**Finding the right strain along [010] under uniaxial stress for a target density of Ca2ZnPt (Amm2)**

At what strain along [010] under uniaxial stress is the density of Ca2ZnPt (Amm2) equal to 5.832 g/cm³, within 0.004 g/cm³? We settle this with PET-MAD-S 1.6 calculations in UPET. Keep in mind that the runs are limited to -1.6, -0.8, 0, +0.8 and +1.6 %.

A first run at 0 % comes out at 5.811 g/cm³. The current value is too low. From physics, stretching a crystal usually lowers its density, so the search moves on to -1.6 %. The result is 5.853 g/cm³. A straight line through the last two runs reaches the target at about -0.80 %. The nearest available setting is -0.8 %, and it gives 5.831 g/cm³. This is within the tolerance, and no further runs are needed.